### In search of the right biaxial strain in the (0001) plane: the minimum direct gap of TiSi2C3 (P3m1)

The aim here is to find the biaxial strain in the (0001) plane at which TiSi2C3 (P3m1) attains a minimum direct gap of 1.203 eV, to within 0.008 eV. The answer comes from calculations with WC, run in ABINIT 10.8.3. The atomic positions and cell shapes come from a prior relaxation at the PBEsol level. Calculations are available only at the following settings: -1.5, -0.75, 0, +0.75 and +1.5 %.

A first calculation at 0 % yields 1.238 eV.

This is too high, and a single run does not show which way to go, so a second run is made at −1.5 %. It gives 1.166 eV.

On a linear estimate from the last two runs, the target lies near −0.73 %. The nearest setting on offer is −0.75 %, with a result of 1.201 eV.

The value is acceptably close to 1.203 eV, and no further runs are required.

For reference, all of the runs discussed so far are collected in the following table, in the sequence in which they were made.

| strain (%) | minimum direct gap (eV) |
|---|---|
| 0 | 1.238 |
| −1.5 | 1.166 |
| −0.75 | 1.201 |